There are 15 crystals that contain niobium to choose from. We want one whose formation energy is −0.70 eV/atom, to within 0.04 eV/atom. The formation energy is calculated for each candidate in turn, with UPET at the PET-OMat-S level. Earlier calculations cover the mean nearest-neighbour distance of each candidate. The values are collected in this table.

| candidate | mean nearest-neighbour distance (Å) |
|---|---|
| Ta2Nb3N5 (C2/m) | 2.167 |
| Nb2VC (P6_3/mmc) | 2.364 |
| Ta4NbC5 (I4/mmm) | 2.230 |
| Hf2NbCN2 (P-3m1) | 2.263 |
| YHf2Nb (Pmm2) | 3.064 |
| NbGa12 (Im-3) | 2.827 |
| Ta4Nb3C7 (R3m) | 2.234 |
| NbSn2 (Fddd) | 2.903 |
| NbPtIrW5 (Pmm2) | 2.590 |
| Ta2NbRuN4 (Pmm2) | 2.155 |
| TiNb3Co8 (P-4m2) | 2.492 |
| NbSi2 (P6_222) | 2.593 |
| TaNb2N3 (Amm2) | 2.235 |
| NaLiNbSe2 (P3m1) | 2.679 |
| Nb4WCN4 (P3m1) | 2.213 |

For crystals that contain niobium, earlier results link mean nearest-neighbour distance and formation energy. A larger mean nearest-neighbour distance usually means a higher formation energy. The choice follows that link.

Candidate 1 is NbSn2. It gives −0.17 eV/atom. Too high. We move to a smaller mean nearest-neighbour distance and try NbPtIrW5 (2.590 Å). The result is −0.06 eV/atom. Against expectation, NbPtIrW5 lands further from the target. Other factors besides the mean nearest-neighbour distance play a role. Since the value is too high, we look for a smaller mean nearest-neighbour distance. Ta2NbRuN4 has 2.155 Å. It gives −0.70 eV/atom. This crystal meets the target of −0.70 eV/atom within the tolerance. We stop here, after three runs.